Target minimum direct gap among crystals of two elements

The question is which of 11 crystals of two elements reaches a minimum direct gap of 3.2 eV, within 0.1 eV. I compute the candidates one by one with HSE06+D3(BJ) in VASP. The crystal structures had been relaxed with r2SCAN+D3(BJ) before these calculations. Each candidate's mean atomic mass is known beforehand and appears below.

```
candidate         mean atomic mass (u)
As2Se3 (Pnma)                     77.4
AsS (C2/c)                        53.5
ZrSe2 (R-3m)                      83.1
P2S3 (P2_1/c)                     31.6
Te2C (Cmce)                       89.1
BeS (wurtzite)                    20.5
InTe (P-6m2)                     121.2
SnO (P4/nmm)                      67.4
As4S3 (R-3m)                      56.6
MoSe2 (P6_3/mmc)                  84.6
ZrS2 (CdI2 type)                  51.8
```

In earlier results for crystals of two elements, the minimum direct gap mostly falls as the mean atomic mass rises, so a higher mean atomic mass points to a smaller minimum direct gap. I picked candidates on that basis. For ZrS2, the first candidate, I get 2.4 eV. The result is too low. I move to a lower mean atomic mass and try P2S3 (31.6 u), which gives 3.2 eV. This crystal meets the target of 3.2 eV, which ends the search.